A search of crystals of space group I-4m2 for a specified minimum direct gap

We sought, among 8 crystals of space group I-4m2, a crystal with a minimum direct gap of 1.528 eV to within 0.050 eV. Candidates were calculated one after another with mTASK using VASP. Prior to these calculations, the geometries were relaxed with r2SCAN. Below, each candidate is listed together with its known mean atomic mass.

```
candidate  mean atomic mass (u)
Al3Ga2As5                    60
Mg3Hg2Se5                    87
Mg3Hg2S5                     63
Al2BAsP2                     34
Mg3Hg2Te5                   111
Al2GaAsP2                    43
Al3Ga2Sb5                    83
Al2InAsP2                    51
```

Earlier results for crystals of space group I-4m2 show that those with a higher mean atomic mass mostly have a smaller minimum direct gap. This trend was used to guide the choice among the candidates.

The first candidate, Al2GaAsP2, gives a minimum direct gap of 2.779 eV.

To lower the result, we selected a crystal with a higher mean atomic mass: Mg3Hg2Se5, at 87 u. Its calculation yields 1.653 eV.

As the result exceeds the target, we turned to a crystal with a higher mean atomic mass, namely Mg3Hg2Te5 (111 u), which yields 1.525 eV.

This agrees with the target of 1.528 eV within the tolerance, so this crystal is the one sought, identified after three runs.